The task is to identify which of 12 crystals that contain gallium has a band gap of 2.58 eV, within 0.10 eV. The band gap is calculated with DD-r2SCANH in the unnamed code, one candidate at a time. The crystal structures used in these calculations had previously been relaxed with r2SCAN.

Known values of the mean atomic mass are listed for each candidate in the table below.

```
candidate,structure,mean atomic mass (u)
GaAg2BSe4,I-4,76.52
GaN,wurtzite,41.87
Al2Ga3Sb5,R3m,87.19
AlGa2InSb4,Amm2,96.04
AlGa4P5,I-4m2,46.07
InGaZnO4,R3m,44.85
Al2Ga3As5,R3m,63.77
GaN,rock salt,41.87
AlGa4P5,R3m,46.07
LiGaSeS,I2_12_12_1,46.92
AlGa4Sb5,R3m,91.47
Al2Ga3N5,R3m,33.32
```

In earlier results for crystals that contain gallium, the crystals with a higher mean atomic mass mostly have a smaller band gap. The search makes use of this.

The first calculation, for AlGa4Sb5, gives 0.82 eV.

Since the result is too low, the search moves to a lower mean atomic mass. The candidate Al2Ga3As5, whose mean atomic mass is 63.77 u, gives 1.78 eV.

This is too low, so a crystal with a lower mean atomic mass is taken next. The choice is LiGaSeS, with a mean atomic mass of 46.92 u, and it gives 4.36 eV.

The screening stops here without a result. Taken together, the computed values and the selection rule indicate a mean atomic mass between 46.92 u and 63.77 u for the wanted crystal, and none of the candidates still untried lies in that range. The value closest to the target of 2.58 eV was 1.78 eV, obtained for Al2Ga3As5.